I searched for the pressure at which the volume per atom of Cr2Al (I4/mmm) is 12.11 Å³, give or take 0.02 Å³, using r2SCAN in the unnamed code. The setup allows runs at 0, 2, 4 and 6 GPa, but not at any other setting.

I started at 0 GPa, which gave 12.35 Å³.

With the current value too high, and given that pressure lowers the volume per atom, the sensible next step was 4 GPa. It produced 12.11 Å³.

This lands close enough to the target of 12.11 Å³, and the search ended after two runs.